This section searches 10 crystals that contain cobalt for one with a formation energy of −0.33 eV/atom. A deviation of 0.02 eV/atom is allowed. Each candidate is calculated separately with r2SCAN in the unnamed plane-wave code. For all candidates, the mean atomic mass is already available. The following table lists it.

```
candidate,structure,mean atomic mass (u)
Co2PdRuSi8,Pmm2,45.8
CoNi3Cu4,R3m,61.1
Fe2Co3Ni3,P4mm,58.1
TaCo2Ru,P4/mmm,100.0
CoPd2W2Si4,P3m1,83.5
TiAl3Co4,Im-3m,45.6
CoNiRuSi6,Imm2,43.0
CoNiSi2,P4/mmm,43.4
CoNiSi4,P4/mmm,38.3
LiAl2Co,Heusler,30.0
```

Among crystals that contain cobalt, a higher mean atomic mass mostly goes with a higher formation energy. This is known from earlier results. It helps us choose the next candidate.

For the first run, I chose CoNiRuSi6. Its calculated formation energy is −0.38 eV/atom. Since the value is too low, the search moves to a higher mean atomic mass. The next candidate is Co2PdRuSi8, with 45.8 u. It gives −0.33 eV/atom. The result lies within the tolerance. This crystal is the answer, found after two runs.